This brief searches 8 crystals that contain lanthanum for one whose density of states near the Fermi level is 0.5 states/eV per atom, to within 0.1 states/eV per atom. Each candidate is calculated in turn with LDA, using GPAW. The crystal structures had been relaxed with PBEsol before these calculations.

The table below lists the mean atomic mass of each candidate, which is already known.

```
candidate,mean atomic mass (u)
LaS (rock salt),85.5
KLaHfNbO6 (F-43m),54.5
LaPd2P2 (I4/mmm),82.7
LaHfCoAu (Amm2),143.3
LaPt2SiGe (Pmm2),126.0
LaMn2Ge2 (I4/mmm),78.8
CsLaTi2S6 (P-6m2),56.0
La2TiCoO6 (Fm-3m),48.1
```

Earlier results for crystals that contain lanthanum show that those with a higher mean atomic mass mostly have a higher density of states near the Fermi level. This guides the choice of candidates.

1. First in line is LaPd2P2, with a calculated value of 0.3 states/eV per atom.
2. Since the value is too low, we turn to LaPt2SiGe, with a higher mean atomic mass of 126.0 u. The result is 0.5 states/eV per atom.

With this result, the search has found its crystal after two runs.